The task is to find, among 12 crystals that contain scandium, a crystal with a density of states near the Fermi level of 1.46 states/eV per atom, give or take 0.05 states/eV per atom. Calculations with PW91, carried out in VASP, are made for one candidate after another. Before these calculations, the crystal structures had been relaxed with a different method, namely PBE.

For each candidate, the mean atomic mass is known in advance, as shown in the following table.

<table>
<tr><th>candidate</th><th>structure</th><th>mean atomic mass (u)</th></tr>
<tr><td>Sc2In</td><td>P6_3/mmc</td><td>68.24</td></tr>
<tr><td>Sc2CoSiN4</td><td>P-6m2</td><td>29.12</td></tr>
<tr><td>Sc2CuSiN4</td><td>P-6m2</td><td>29.70</td></tr>
<tr><td>ScTaCo2</td><td>P4/mmm</td><td>85.94</td></tr>
<tr><td>Sc2Al</td><td>P6_3/mmc</td><td>38.96</td></tr>
<tr><td>Sc2Tl</td><td>P6_3/mmc</td><td>98.10</td></tr>
<tr><td>ScInBiN</td><td>P3m1</td><td>95.69</td></tr>
<tr><td>Sc2MnSiN4</td><td>P-6m2</td><td>28.62</td></tr>
<tr><td>Sc2Pb</td><td>P6_3/mmc</td><td>99.04</td></tr>
<tr><td>Sc2CrSiN4</td><td>P-6m2</td><td>28.25</td></tr>
<tr><td>Sc2Ni2Br3N3</td><td>P-6m2</td><td>48.90</td></tr>
<tr><td>Sc2Ni2I3N3</td><td>P-6m2</td><td>63.00</td></tr>
</table>

Earlier results for crystals that contain scandium show that those with a higher mean atomic mass mostly have a higher density of states near the Fermi level as well. This trend guides the choice of which candidate to try next.

Taking Sc2CoSiN4 first, we obtain 0.77 states/eV per atom.

Because the last value is too low, the next candidate should have a higher mean atomic mass. Sc2In, at 68.24 u, is chosen and yields 1.39 states/eV per atom.

The result falls short of the target. We therefore choose ScTaCo2, with its higher mean atomic mass of 85.94 u, and the calculation gives 1.17 states/eV per atom.

With ScTaCo2, the value moved away from the target rather than toward it. This shows that the mean atomic mass is not the only factor, and the search goes on. Since the value lies below the target, we turn to a crystal with a higher mean atomic mass, namely Sc2Pb with 99.04 u, and obtain 1.69 states/eV per atom.

A straight line through the last two results puts the target at a mean atomic mass of about 93.25 u. Of the candidates left, ScInBiN comes nearest, at 95.69 u, and it gives 0.43 states/eV per atom.

Being below the target, the result points toward a higher mean atomic mass, so we calculate Sc2Tl (98.10 u) and find 1.47 states/eV per atom.

This crystal is therefore the one the search was looking for.